The pressure is sought at which ScAgSe2 (P-3m1) has a mean nearest-neighbour distance of 2.6991 Å, to within 0.0010 Å. The mean nearest-neighbour distance is calculated with PBEsol using VASP. Runs can be performed at 0, 1, 2 and 3 GPa, and at no other setting.

The search starts at 0 GPa, with a result of 2.7286 Å. It is known that pressure usually brings the atoms closer together. As the value was too high, the search moved to 1 GPa, and the result was 2.7181 Å. From a straight line through the two latest runs, the target lies at about 2.8 GPa. The nearest setting available is 3 GPa. It gives 2.6987 Å. This lies within the tolerance of the target value, and the search ends here.